Crystals of three elements: screening for a target formation energy

Among 13 crystals of three elements, we look for a formation energy of -0.6615 eV/atom within 0.0400 eV/atom, running LDA calculations in CP2K 2026.2 for one candidate at a time. The following table gives the known mean atomic mass for each candidate.

| candidate | mean atomic mass (u) |
|---|---|
| Al3Sb2As (P3m1) | 66.6 |
| AlIn2Bi3 (P3m1) | 147.3 |
| In3As2P (P3m1) | 87.5 |
| Ga3AsN2 (I-4m2) | 52.0 |
| Mg3TeSe2 (P3m1) | 59.7 |
| BiSbTe3 (Cm) | 142.7 |
| Cd3Br4F2 (I4/mmm) | 77.2 |
| MgGeN2 (R3m) | 31.2 |
| In5As4P (I-4m2) | 90.5 |
| V3Ga3N8 (P-6) | 33.9 |
| AlBSb2 (Pmma) | 70.3 |
| Al2SbAs (Pmn2_1) | 62.7 |
| Al8As5P3 (Pm) | 42.7 |

The choice follows a trend from earlier results for crystals of three elements: where the mean atomic mass is higher, the formation energy is mostly higher.

1. The first candidate is In3As2P, and its formation energy comes out at -0.2059 eV/atom.
2. Too high. We therefore turn to Ga3AsN2, whose mean atomic mass is lower at 52.0 u, and obtain -0.3743 eV/atom.
3. We are above the target and move to a lower mean atomic mass: MgGeN2, at 31.2 u, yields -0.6573 eV/atom.

This crystal is the one the search looks for, so it ends here.